**Finding the biaxial strain in the (0001) plane that gives GaP (R-3m) a chosen mean nearest-neighbour distance**

For GaP (R-3m), we search for the biaxial strain in the (0001) plane that gives a mean nearest-neighbour distance of 2.2859 Å within 0.0020 Å. The calculations use PBEsol in VASP. Only the settings 0, +1.2, +2.4 and +3.6 % are open to calculation.

The search begins at +3.6 %, where the result is 2.3209 Å.

So far the result is too high, and stretching a crystal usually moves its atoms apart. The search therefore continues with +1.2 % and obtains 2.2975 Å.

A linear estimate from the last two runs places the target near 0.0 %. We run at 0 %, the closest setting available, and obtain 2.2859 Å.

The result meets the target within the tolerance, and the search stops after three runs.